The task is to find, among 14 crystals that contain niobium, a crystal whose volume per atom is 10.980 Å³ within 0.100 Å³. Calculations with PET-MAD-S 1.6 in UPET treat one candidate after another. Below, the mean atomic mass is listed for each candidate. These values are already known.

<table>
<tr><th>candidate</th><th>structure</th><th>mean atomic mass (u)</th></tr>
<tr><td>TaNb3N5</td><td>Cm</td><td>58.86</td></tr>
<tr><td>NbVN2</td><td>P3m1</td><td>42.97</td></tr>
<tr><td>ZrTiNbN3</td><td>P3m1</td><td>45.67</td></tr>
<tr><td>SrNb2PbO6</td><td>P4/mmm</td><td>57.66</td></tr>
<tr><td>Zr2TaNbN4</td><td>Pmm2</td><td>64.04</td></tr>
<tr><td>Nb3C2</td><td>P-3m1</td><td>60.55</td></tr>
<tr><td>Nb4Ge3C</td><td>P-43m</td><td>75.19</td></tr>
<tr><td>ZrNb5N6</td><td>P-6m2</td><td>53.32</td></tr>
<tr><td>NbMo3C2N2</td><td>Pm</td><td>54.10</td></tr>
<tr><td>Nb3Ru2N5</td><td>R-3m</td><td>55.09</td></tr>
<tr><td>Nb2BP</td><td>P6_3/mmc</td><td>56.90</td></tr>
<tr><td>TiNbCN</td><td>Cm</td><td>41.70</td></tr>
<tr><td>NbNi2Ge</td><td>Pmmn</td><td>70.73</td></tr>
<tr><td>ZrTiNb2N4</td><td>I-4m2</td><td>47.62</td></tr>
</table>

Within crystals that contain niobium, earlier results link a higher mean atomic mass to a larger volume per atom in most cases. This points the search to the next candidate.

First comes NbNi2Ge, whose volume per atom is 13.302 Å³. The result is above the target. We turn to Zr2TaNbN4, whose mean atomic mass is lower at 64.04 u, and obtain 11.293 Å³. The last two results, joined by a straight line, reach the target at a mean atomic mass of about 63.00 u. Next comes Nb3C2, the closest left at 60.55 u, which gives 13.113 Å³. For Nb3C2 the value went the wrong way, although the rule of thumb suggested otherwise. The mean atomic mass alone does not decide the outcome. Since the value exceeds the target, ZrNb5N6 follows, with a lower mean atomic mass of 53.32 u. It yields 10.912 Å³. This result lies within the tolerance, which identifies the crystal being searched for.